We sought the strain along [11-20] under uniaxial stress at which BN (wurtzite) had a density of 3.55 g/cm³, within 0.01 g/cm³, and answered the question with PBEsol in the unnamed plane-wave code. Only the settings -1.5, 0, +1.5 and +3 % were open to calculation.

A first run was made at 0 %. It gave 3.51 g/cm³. The current result was too low. As stretching a crystal usually lowers its density, the setting was moved to −1.5 %, where the value came out at 3.55 g/cm³. With this value inside the tolerance, the search was complete after two runs.